Using PET-OMat-S in UPET, we calculate the bulk modulus of 11 crystals of space group P-6m2 one by one until a value of 79.9 GPa, within 10.0 GPa, turns up. From earlier calculations, the mean nearest-neighbour distance of each candidate is already known:

```
candidate	mean nearest-neighbour distance (Å)
Ni3Ge2	2.3671
Hf2W2CN3	2.2429
Cu2SnSb	2.6313
La2TaNbN4	2.3275
VCo2MoSb4	2.5946
CuAuSn2	2.6774
Li6SeC	2.1845
NiPtRu2	2.5938
CaLiAs	2.7187
Ti2Ta2VN5	2.1521
V3Mn3Pb2	2.5295
```

We choose candidates with one rule in mind: in earlier results for crystals of space group P-6m2, those with a larger mean nearest-neighbour distance mostly had a lower bulk modulus.

For Hf2W2CN3, the first crystal calculated, the bulk modulus is 287.7 GPa. The last value is too high. A larger mean nearest-neighbour distance points to CuAuSn2, at 2.6774 Å, which gives 71.3 GPa. This is the crystal we were looking for, so the search ends here.